Matching a wanted formation energy within crystals that contain barium

Which of 9 crystals that contain barium has a formation energy of −2.772 eV/atom, within 0.080 eV/atom? The formation energy is calculated with PBEsol in VASP, one candidate at a time. For each candidate, the volume per atom is known from earlier work. The table collects these results.

```
candidate               volume per atom (Å³)
Ba4Cu2P3Cl3 (C2/m)                      28.5
BaZrHfSnO6 (Fmm2)                       14.4
BaMnS3 (P6_3/mmc)                       20.8
Ba2Fe2Se2Cl2O (I4/mmm)                  21.2
BaMgGe (P4/nmm)                         27.7
BaSrV2O6 (P-6m2)                        12.9
BaHfS3 (I4/mcm)                         23.7
BaSnS3 (P3m1)                           27.3
Ba2NaReO6 (Fm-3m)                       14.3
```

Earlier results for crystals that contain barium show that those with a larger volume per atom mostly have a higher formation energy. This guides the choice of candidate.

The first candidate is BaSnS3. Its formation energy comes out at −0.822 eV/atom. Too high. The next candidate should have a smaller volume per atom. BaSrV2O6, at 12.9 Å³, gives −2.719 eV/atom. This is the crystal that was sought.